Starting from 10 crystals that contain tantalum, candidates were calculated one by one with r2SCAN in VASP 6.6.1 to find one with a density of states near the Fermi level of 0.292 states/eV per atom, within 0.020 states/eV per atom.

For each candidate, the volume per atom from earlier calculations is given here.

| candidate | volume per atom (Å³) |
|---|---|
| Ta2NbP3 (P-3m1) | 16.1 |
| TaW3 (Ama2) | 16.7 |
| TaNb4N5 (Cm) | 10.9 |
| TaAlCo (Cmmm) | 14.1 |
| TaIr (P4/mmm) | 15.9 |
| Hf2Ta2NbC5 (Imm2) | 11.6 |
| TaAl2W3Mo2 (C2) | 15.6 |
| Ta4Ru2N3 (C2/m) | 12.8 |
| TaNb2Ru2W (P4mm) | 16.2 |
| Ta2AlW (P4_2/mmc) | 16.6 |

For crystals that contain tantalum, earlier results indicated that the density of states near the Fermi level is mostly higher where the volume per atom is larger. This was used to pick candidates.

The search began with Ta2AlW, whose density of states near the Fermi level came out as 1.140 states/eV per atom. Since the value was too high, TaNb4N5 was calculated next, as its volume per atom of 10.9 Å³ was smaller. The result was 0.066 states/eV per atom. From the last two results, a straight line pointed to a volume per atom of about 12.1 Å³. The remaining crystal closest to this was Hf2Ta2NbC5, with 11.6 Å³. Its result was 0.289 states/eV per atom. This crystal satisfied the target within the tolerance, and no further candidates were checked.